At what biaxial strain in the (10-10) plane does the maximum zone-centre phonon frequency without LO shift of Ag (hcp) reach 169.42 cm⁻¹, within 1.00 cm⁻¹? We answer this with PBEsol calculations in GPAW 26.7.0. Pick from -1.2, 0, +1.2 and +2.4 %. Those are the only settings we can run.

The first try is at 0 %, and it gives 178.70 cm⁻¹. Too high. We do not yet know which way the setting should move. A second run at −1.2 % gives 188.28 cm⁻¹. From the last two runs, a linear estimate puts the target at about +1.2 %. We take +1.2 %, the closest available. It gives 169.39 cm⁻¹. This is close enough to the target of 169.42 cm⁻¹, and we stop after three runs.

Below is a list of every run just described, kept in the order they were carried out.

| strain (%) | max. phonon at Γ, no LO shift (cm⁻¹) |
|---|---|
| 0 | 178.70 |
| −1.2 | 188.28 |
| 1.2 | 169.39 |